# Setting the biaxial strain in the (001) plane to reach a wanted in-plane stress for Zn5TeSe3S (Imm2)

In this exercise we ask at which biaxial strain in the (001) plane the in-plane stress of Zn5TeSe3S (Imm2) reaches -1.956 GPa, within 0.200 GPa. We answer it with Stillinger-Weber calculations in LAMMPS. Keep in mind that results can be obtained for -1.6, -0.8, +0.8 and +1.6 % only, so those are the settings we can check.

Run one is at +0.8 % and yields 0.908 GPa. The current value is too high, and more stretching needs more tensile stress. Both together point to -0.8 % as the next setting. Running it gives -0.933 GPa.

A linear estimate from the last two runs puts the target at roughly -1.69 %. The nearest setting we can use is -1.6 %, which gives -1.869 GPa. That is close enough to the target of -1.956 GPa, and we can stop.